## Search among crystals that contain tellurium for a specified density

The aim of this search is to identify, among 11 crystals that contain tellurium, one whose density equals 7.62 g/cm³ to within 0.07 g/cm³. Each candidate was calculated individually with SIESTA at the LDA level. The candidates and their known mean atomic mass are as follows.

| candidate | structure | mean atomic mass (u) |
|---|---|---|
| Sc4GeTe7 | P-3m1 | 95 |
| Zn4SnTe4Se | P4mm | 97 |
| CrGeTe2 | Pnnm | 95 |
| ScAuTeS | R3m | 100 |
| TaNbTe8 | P422 | 129 |
| ReWTe2S2 | Pm | 115 |
| Ti3TaTe8 | P-3m1 | 112 |
| ZnCoTe2 | R3m | 95 |
| GaTlTeSe | R3m | 120 |
| GeSnTeS | R3m | 88 |
| Cd2TeSe | R3m | 108 |

Previous results for crystals that contain tellurium show a general tendency for the density to be higher when the mean atomic mass is higher, and candidates were chosen with this in mind.

The first calculation, for Sc4GeTe7, yields a density of 5.75 g/cm³.

As the result falls short of the target, we turned to GaTlTeSe, whose mean atomic mass is higher (120 u). The calculated value is 6.82 g/cm³.

Being below the target, this result points to a higher mean atomic mass. TaNbTe8, with 129 u, was therefore calculated next and gives 7.65 g/cm³.

This crystal meets the requirement, and no further candidates were examined.